Runs with PET-OMAD-S in UPET search for the biaxial strain in the (111) plane that brings the mean nearest-neighbour distance of WO3 (ReO3 type) to 1.895 Å, within 0.001 Å. The available settings are -1.6, -0.8, 0, +0.8 and +1.6 %, and nothing in between can be run.

A first calculation at 0 % returns 1.903 Å.

The value so far is too high. Since stretching a crystal usually moves its atoms apart, the next setting is −1.6 %. It gives 1.895 Å.

This lies within the tolerance. Done in two runs.